The question is at which strain along [110] under uniaxial stress the density of ZnTe (zinc blende) reaches 5.435 g/cm³, within 0.006 g/cm³. I approached it with MACE-MPA-0 calculations in MACE. It should be said that the calculations are restricted to -4.5, -3, -1.5 and 0 %.

At 0 %, the calculation gives 5.365 g/cm³. Because stretching a crystal usually lowers its density, and the current value is too low, the appropriate next step is −1.5 %. The run there gives 5.399 g/cm³.

Drawing a straight line through the two most recent points puts the target near −3.1 %, so the next run is at −3 %, the closest setting available, and it yields 5.436 g/cm³. That is close enough to the target of 5.435 g/cm³, and the search concludes after three runs.